**Band gap among crystals of space group P4_12_12**

The question addressed here is which of 9 crystals of space group P4_12_12 has a band gap of 3.06 eV, within 0.20 eV. The band gap is calculated for one candidate at a time with PBE in VASP 6.6.1.

Earlier calculations provide the mean nearest-neighbour distance of each candidate, as listed in the following table.

```
candidate  mean nearest-neighbour distance (Å)
LiGaO2                                    1.88
CO2                                       1.38
TeO2                                      1.91
SnF2                                      2.14
LiAlO2                                    1.82
SeO2                                      1.69
BaPt2Te3                                  2.74
BaPt2Se3                                  2.61
SiO2                                      1.62
```

In crystals of space group P4_12_12, a larger mean nearest-neighbour distance has usually been associated with a smaller band gap. This observation, limited to crystals of space group P4_12_12, guides the order in which candidates are examined.

For BaPt2Se3, the first candidate, the band gap is found to be 0.74 eV.

Because this value is below the target, the next calculation concerns TeO2, whose mean nearest-neighbour distance is smaller, at 1.91 Å. It returns 2.80 eV.

Joining the last two results by a straight line indicates a mean nearest-neighbour distance of roughly 1.82 Å for the target. The nearest remaining candidate is LiAlO2 (1.82 Å), which gives 4.60 eV.

A linear estimate based on the last two calculations gives a mean nearest-neighbour distance of approximately 1.90 Å. The search continues with LiGaO2, whose mean nearest-neighbour distance of 1.88 Å is the nearest available, and obtains 3.19 eV.

The value lies within the tolerance of the target, and the crystal sought has been identified after four runs.